## Ionisation energy across films with (0001) faces: locating a match

Here 13 films with (0001) faces are searched for an ionisation energy of 6.01 eV, within 0.08 eV. LDA runs in SIESTA 5.4.2 take them one after another. Structures come from an earlier relaxation with PBEsol.

Earlier calculations give the band gap of each candidate:

| candidate | crystal structure | film | band gap (eV) |
|---|---|---|---|
| Ga2O3(0001) | R-3c | 9.0 Å | 2.842 |
| Ge3N4(0001) | – | 8 Å, N at the surface | 0.675 |
| Si7Se2O12(0001) | – | 13 Å, Se at the surface | 2.324 |
| GaInO3(0001) | R-3 | 4.7 Å | 1.391 |
| Si7S2O12(0001) | – | 13 Å, S at the surface | 2.844 |
| TiZnO3(0001) | R-3 | 13.8 Å | 3.125 |
| Si3N4(0001) | P6_3/m | 7.3 Å | 1.758 |
| InCu3O2(0001) | R-3m | 6.5 Å | 0.916 |
| ScInO3(0001) | R-3 | 14.4 Å | 2.994 |
| SiO2(0001) | P3_221 | 9.1 Å | 3.786 |
| Ge15As2N18(0001) | – | 8 Å, As at the surface | 0.806 |
| Ge15Sb2N18(0001) | – | 8 Å, Sb at the surface | 0.711 |
| MgGeO3(0001) | R-3 | 18.3 Å | 3.731 |

The choice rests on earlier results for films with (0001) faces. There, the ionisation energy is mostly higher where the band gap is larger.

First up: Si7Se2O12(0001). Result: 6.57 eV.

The last result is above the target, so the search moves to a smaller band gap. Si3N4(0001), with 1.758 eV, gives 5.96 eV.

This is the crystal that was looked for.